We searched for the biaxial strain in the (100) plane that gave ZrTiPb2O6 (P4mm) a minimum direct gap of 2.42 eV, within 0.02 eV. The calculations used rev-vdW-DF2 in CP2K 2026.2. The available settings were -3, -2, -1 and 0 %. No others could be used.

At -1 %, the first run gave 2.68 eV.

That was too high. One run did not show which way to go, so we tried -3 %. It gave 2.41 eV. The target was 2.42 eV, and this result fell within the tolerance. The search ended.